# V2RuMo (Heusler): choice of pressure for a target maximum zone-centre phonon frequency without LO shift

At what pressure does the maximum zone-centre phonon frequency without LO shift of V2RuMo (Heusler) reach 265.95 cm⁻¹, within 0.40 cm⁻¹? Calculations with WC in SIESTA 5.4.2 answer this. No setting other than 0, 1.5, 3, 4.5 and 6 GPa is open for a run.

The first calculation is done at 0 GPa. It gives 254.90 cm⁻¹. An extreme setting was tried first. The value it gave was too low. Only one direction is left open. With 1.5 GPa, the value is 258.45 cm⁻¹. By a straight line through the last two results, the target lies at about 4.7 GPa. 4.5 GPa is the nearest setting that can be used. It gives 264.95 cm⁻¹. The last step went the right way but not far enough. The next run is at 6 GPa, further on. It gives 265.91 cm⁻¹. That is within the allowed distance from 265.95 cm⁻¹. The search is complete.